Calculations with LDA in VASP are made, candidate by candidate, to find which of 8 crystals of space group C2 reaches a maximum zone-centre phonon frequency without LO shift of 823.23 cm⁻¹ within 20.00 cm⁻¹.

The volume per atom of each candidate is known from earlier calculations and is listed below.

```
candidate   volume per atom (Å³)
Si2CO6                      10.1
In4SeS5                     22.0
In2Cu2Se3S                  22.6
Si11Ge                      20.0
Au4S3O3                     16.2
SiGeSe2S2                   23.2
YScTa2O8                    11.2
Si3Ge3N8                    10.3
```

Among crystals of space group C2, a larger volume per atom has mostly gone with a lower maximum zone-centre phonon frequency without LO shift in earlier results. The choice of candidate is guided by this. A value of 506.69 cm⁻¹ is calculated for the first candidate, Si11Ge. With the result too low, Au4S3O3 is calculated next, as its volume per atom of 16.2 Å³ is smaller. The value obtained is 546.17 cm⁻¹. As the last value lies below the target, Si3Ge3N8, with a smaller volume per atom of 10.3 Å³, follows. It yields 926.36 cm⁻¹. A straight line through the last two results puts the target at a volume per atom of about 11.9 Å³. Of the remaining candidates, YScTa2O8 comes nearest (11.2 Å³) and gives 816.87 cm⁻¹. The crystal sought is thereby found, and no further candidates are examined.